This memo tracks a search over 12 crystals that contain barium. Target effective hole mass: 0.64 mₑ, within 0.04 mₑ. Runs use r2SCAN in VASP, one crystal at a time.

The table lists the minimum direct gap for each candidate, from earlier calculations.

```
candidate          minimum direct gap (eV)
BaBrF (P4/nmm)                         5.4
BaS (rock salt)                        2.7
BaSrHgP2 (Cmc2_1)                      0.7
Ba2ZnB2O6 (R-3m)                       4.5
Ba2BiSbO6 (Fm-3m)                      3.3
BaBe2As2 (I4/mmm)                      0.5
BaHfAl2O6 (R32)                        3.8
BaTiS3 (P3m1)                          1.0
Ba2BiSbO6 (R-3)                        3.3
CsBaBr3 (Pnma)                         5.0
BaTiAg2S4 (I222)                       0.6
Ba2HgH6 (I4/mmm)                       1.7
```

The choice follows a trend seen in earlier results. For crystals that contain barium, those with a larger minimum direct gap mostly have a larger effective hole mass.

Start: BaSrHgP2, with an effective hole mass of 0.30 mₑ. Too low. We choose Ba2HgH6, with a larger minimum direct gap of 1.7 eV. It gives 0.27 mₑ. For Ba2HgH6 the result moved away from the target. The minimum direct gap is a rough guide only. We continue. Being too low, the last result points to a larger minimum direct gap. BaS, with 2.7 eV, is calculated next and gives 0.63 mₑ. This crystal fits the target 0.64 mₑ. The search ends here, after three runs.